Which of the 13 crystals of two elements reaches a minimum direct gap of 5.9 eV, within 0.2 eV, follows from calculations with PBEsol+D3 in SIESTA, run for one candidate at a time. The geometries rest on a prior relaxation with PBEsol, a different method from the one used for the values. For every candidate, the mean atomic mass is already known and appears in the table.

```
candidate	structure	mean atomic mass (u)
GaN	zinc blende	41.87
Al2O3	R-3c	20.39
AgP2	P2_1/c	56.61
SiO2	P6_222	20.03
Si3N4	P6_3/m	20.04
Sn3N4	Fd-3m	58.88
CuH	wurtzite	32.28
Si3As4	P31c	54.85
Mg3P2	P-3m1	26.97
Si3P4	P31c	29.74
SnO2	P6_222	50.24
Ge3N4	Fd-3m	39.13
GeO2	P6_222	34.88
```

For crystals of two elements, earlier results link a higher mean atomic mass to a smaller minimum direct gap in most cases. The choice of the next candidate follows this trend.

Starting with SnO2, the search obtains 1.9 eV.

Since the value lies below the target, the search picks Si3N4, whose mean atomic mass of 20.04 u is lower. It gives 4.2 eV.

The value is too low, so SiO2, with a lower mean atomic mass of 20.03 u, comes next and gives 5.8 eV.

With this match, the search concludes after three runs.